# Search over strain along [0001] under uniaxial stress for a target mean nearest-neighbour distance in GaIn7Sb7As (R3m)

For GaIn7Sb7As (R3m), the strain along [0001] under uniaxial stress was sought at which the mean nearest-neighbour distance equalled 2.7974 Å to within 0.0010 Å. All runs used PBE in Quantum ESPRESSO. Only the settings -2.4, -1.2, 0, +1.2 and +2.4 % were available for runs.

Run one was done at 0 % and gave 2.8032 Å. Because stretching a crystal usually moves its atoms apart, and because the value so far was too high, the search continued with −2.4 %. This run gave 2.7883 Å. A straight-line estimate through the last two results gave roughly −0.9 %. Rounded to the nearest available setting, −1.2 %, this yielded 2.7973 Å. This was within the tolerance, and the search ended after three runs.